Tuning the mean nearest-neighbour distance of LaSn3 (Cu3Au type) by strain along [001] under uniaxial stress

Using PBEsol in the unnamed code, we looked for the strain along [001] under uniaxial stress at which the mean nearest-neighbour distance of LaSn3 (Cu3Au type) comes to 3.329 Å, allowing a deviation of 0.001 Å. Calculations are available only at 0, +0.75, +1.5 and +2.25 %, so the answer is limited to these settings.

Starting at 0 %, we obtain 3.346 Å.
With the first run at an extreme setting giving too high a value, there was only one way to go, and +0.75 % was run next, giving 3.337 Å.
From a straight line through the two latest points, the target should lie at about +1.42 %. The closest setting, +1.5 %, gives 3.329 Å.
With this the target of 3.329 Å is met within the tolerance, and the search is complete.

For reference, the runs just described are summarised below in the order in which they were performed.

| strain (%) | mean nearest-neighbour distance (Å) |
|---|---|
| 0 | 3.346 |
| 0.75 | 3.337 |
| 1.5 | 3.329 |